At which biaxial strain in the (11-20) plane does the minimum direct gap of LiF (wurtzite) reach 7.77 eV, within 0.01 eV? We answer this with PBE calculations in Elk. These calculations start from structures that had already been relaxed with PBEsol. We can only run the calculations at -2, -1, 0, +1 and +2 %.

First setting: -2 %. Result: 7.80 eV.

The value from the first run, made at the extreme setting, is too high. With only one direction left, we take 0 % next. The result is 7.77 eV.

The result matches the target within the tolerance, so we stop here.